### Solution: the pressure needed for a given mean nearest-neighbour distance of Ba2HfTiO6 (Fm-3m)

The task is to find the pressure at which Ba2HfTiO6 (Fm-3m) has a mean nearest-neighbour distance of 2.200 Å, to within 0.003 Å. The mean nearest-neighbour distance is calculated with PET-OMat-S in UPET 0.3.1. The available settings are 0, 3, 6 and 12 GPa, and no other values can be run.

The search begins with a run at 6 GPa, which gives 2.174 Å. It is known that pressure usually brings the atoms closer together. Since the value so far is too low, this points the search toward 3 GPa, and that setting gives 2.187 Å. A straight line through the last two runs reaches the target at about 0.0 GPa. The nearest available setting is 0 GPa, which gives 2.201 Å. Since this value lies within the tolerance, no further run is needed.